To locate the thickness of a film with (110) faces at which LiF (rock salt) attains a band gap of 5.90 eV within 0.02 eV, we performed LDA (VWN) calculations in FLEUR at several settings. All calculations start from crystal structures that had been relaxed beforehand with r2SCAN. The setup permits computations at 4.3, 7.2, 10.1 and 12.9 Å, and no further settings are included in the series.

The search opens with a run at 10.1 Å, which gives 6.37 eV. The result lies above the target. One run alone does not reveal the direction in which to move, so we try 12.9 Å next and obtain 6.38 eV. Because the change took the value further from the target, the search turns to 7.2 Å, on the other side, which yields 6.30 eV. The last step went in the right direction but not far enough, so we continue further to 4.3 Å, which gives 5.90 eV. With this value inside the tolerance, the search is complete after four runs.